At which biaxial strain in the (0001) plane does the density of BN (wurtzite) reach 3.37 g/cm³, within 0.01 g/cm³? Calculations with r2SCAN in the unnamed plane-wave code answer this. Sampling is restricted to 0, +1, +2 and +3 %, with nothing in between.

A first calculation at 0 % returns 3.49 g/cm³.

It is known that stretching a crystal usually lowers its density. With the current value too high, that points to +2 %, and the run there gives 3.37 g/cm³.

The target of 3.37 g/cm³ is met within the tolerance, and the search is complete after two runs.